Which of 9 crystals of space group Cm has a minimum direct gap of 2.29 eV, within 0.10 eV? The minimum direct gap is calculated for one candidate at a time with LDA in CP2K. All structures are those obtained by prior relaxation with PBEsol.

The table lists the known mean atomic mass of every candidate.

| candidate | mean atomic mass (u) |
|---|---|
| Ge5Te2Se2S | 81 |
| LaAs3O8 | 41 |
| In2SiGeO7 | 40 |
| Al2SiGeO7 | 24 |
| Sc5GaInN7 | 36 |
| Ga2SiGeO7 | 32 |
| Sc2AlGaN4 | 30 |
| Mg3Zn5O8 | 33 |
| Al7BN8 | 19 |

For crystals of space group Cm, earlier results indicate that the minimum direct gap mostly falls as the mean atomic mass rises: a higher mean atomic mass usually means a smaller minimum direct gap. This informs the selection. Calculation begins with Al2SiGeO7, whose minimum direct gap is 3.58 eV. To lower the result, LaAs3O8, with a higher mean atomic mass of 41 u, is calculated next: 2.32 eV. It is thus the crystal sought, found after two runs.